Calculations with r2SCAN+D3(BJ) in VASP were run on 13 crystals that contain zirconium, one at a time, to find one whose band gap reached 0.87 eV within 0.07 eV.

Known from previous calculations, the formation energy of the candidates was as follows.

<table>
<tr><th>candidate</th><th>formation energy (eV/atom)</th></tr>
<tr><td>Zr2Se3S (Cm)</td><td>-1.65</td></tr>
<tr><td>ZrTaSe2S2 (Pm)</td><td>-1.37</td></tr>
<tr><td>ZrHfTeSe3 (P3m1)</td><td>-1.42</td></tr>
<tr><td>ZrHf2Te2S4 (C2/m)</td><td>-1.58</td></tr>
<tr><td>Zr3TiSe8 (P-3m1)</td><td>-1.50</td></tr>
<tr><td>ZrTiSe3S3 (Pm)</td><td>-1.22</td></tr>
<tr><td>ZrTaSnSe6 (P3m1)</td><td>-0.94</td></tr>
<tr><td>ZrWSeS3 (P3m1)</td><td>-1.15</td></tr>
<tr><td>Zr2SeS3 (P-3m1)</td><td>-1.79</td></tr>
<tr><td>ZrHfMo4O16 (C2/m)</td><td>-2.60</td></tr>
<tr><td>ZrHf2TiBr4N4 (Fmm2)</td><td>-1.97</td></tr>
<tr><td>ZrSeS2 (Pm)</td><td>-1.41</td></tr>
<tr><td>Zr2SeS3 (P3m1)</td><td>-1.59</td></tr>
</table>

Among crystals that contain zirconium, a higher formation energy had mostly gone with a smaller band gap in earlier results. The search was steered by this. Started with Zr2SeS3 (P3m1), which gave 0.24 eV. Below target, so the search went to Zr2SeS3 (P-3m1), whose formation energy of -1.79 eV/atom is lower. Result: 0.88 eV. The value fell within the tolerance, so the search ended with this crystal.